Finding the strain along [0001] under uniaxial stress at which La2O3 (P-3m1) reaches a target density

This search varies the strain along [0001] under uniaxial stress for La2O3 (P-3m1) until its density comes within 0.01 g/cm³ of 6.68 g/cm³. Each run uses PBE+D3(BJ) in SIESTA 5.4.2. Runs are possible only at -2, -1, 0, +1 and +2 %.

The first run, at 0 %, gives 6.61 g/cm³.

The value so far is too low. Since stretching a crystal usually lowers its density, the next run uses −2 %. It gives 6.68 g/cm³.

The value falls within the tolerance. No further run is needed.